The question here is at which shear strain between [100] and [001] the mean nearest-neighbour distance of Ba4Sn5PbO15 (P4/mmm) reaches 2.1932 Å, to within 0.0009 Å. We answer it with LDA calculations in VASP 6.6.1. The set of possible runs is fixed: 0, +2.25, +4.5 and +6.75 %.

Starting at 0 %, the result is 2.2056 Å. The first setting tried sits at the edge of the range, and the result was too high. Only settings on one side are left to try. +2.25 % comes next and yields 2.1999 Å. On a straight line through the two most recent points, the target would be met at about +4.9 %. The closest available setting, +4.5 %, gives 2.1933 Å. That is within the tolerance, and the search is complete.